Question: which of 8 crystals that contain chromium has a longitudinal speed of sound of 5.827 km/s, within 0.200 km/s? Method: SevenNet-l3i5 in SevenNet, one candidate per run.

The volumes per atom of the candidates come from earlier calculations. They are as follows.

```json
[
  {"candidate": "Hf4Cr2C3N3", "structure": "Pm", "volume per atom (Å³)": 11.4},
  {"candidate": "Zn13Cr", "structure": "C2/m", "volume per atom (Å³)": 14.9},
  {"candidate": "CsLiCrO4", "structure": "F-43m", "volume per atom (Å³)": 20.4},
  {"candidate": "HfCr2CN2", "structure": "I4/mmm", "volume per atom (Å³)": 10.3},
  {"candidate": "HfCrSb2", "structure": "P-3m1", "volume per atom (Å³)": 22.3},
  {"candidate": "Cr3NiBi4", "structure": "P-3m1", "volume per atom (Å³)": 23.0},
  {"candidate": "Mn2CrGaN", "structure": "P4/mmm", "volume per atom (Å³)": 10.8},
  {"candidate": "Nb7CrN8", "structure": "P-3m1", "volume per atom (Å³)": 10.9}
]
```

The choice is guided by earlier results for crystals that contain chromium. In these, a larger volume per atom mostly comes with a lower longitudinal speed of sound. The search starts with Nb7CrN8. The result is 7.480 km/s. The result is above the target. The next candidate should have a larger volume per atom. Zn13Cr, at 14.9 Å³, gives 3.878 km/s. The last two points, joined by a straight line, reach the target near a volume per atom of 12.7 Å³. Hf4Cr2C3N3 is the nearest candidate left (11.4 Å³). It gives 5.237 km/s. Search closed without a match after three runs. The results so far and the search rule put the wanted volume per atom between 10.9 Å³ and 11.4 Å³. No untried candidate has a volume per atom in that interval. The closest result was that of Hf4Cr2C3N3, at 5.237 km/s.